Reaching a chosen mean nearest-neighbour distance in W3Mo2 (C2/m) by adjusting biaxial strain in the (001) plane

Our aim is to tune the biaxial strain in the (001) plane until the mean nearest-neighbour distance of W3Mo2 (C2/m) equals 2.731 Å within 0.002 Å, with every step computed using PET-OMat-S in UPET 0.3.1. The settings available for the runs are limited to -1.6, -0.8, 0, +0.8 and +1.6 %.

At 0 %, the initial run gives a value of 2.748 Å. The result up to this point is too high. It is known that stretching a crystal usually moves its atoms apart, so the setting has to be shifted accordingly, and with -1.6 % the calculation gives 2.713 Å. The linear estimate based on the two most recent runs is about -0.78 %. Since -0.8 % is the nearest setting available, we calculate there and find 2.731 Å. This meets the target of 2.731 Å within the tolerance, and so the search is finished.